At which biaxial strain in its plane does the film height of Ga6Te3Se2S (single layer) reach 5.15 Å, within 0.01 Å? We answer this with PBE calculations in GPAW 26.7.0. The choice of setting is limited to 0, +1, +2 and +3 %.

First run: 0 %, giving 5.20 Å. The first run used a setting at one end of the range. Its result was too high. Only settings on one side remain, so the next run uses +1 %. It gives 5.15 Å. At +1 %, the result of 5.15 Å lies within tolerance of the target. The search ends here.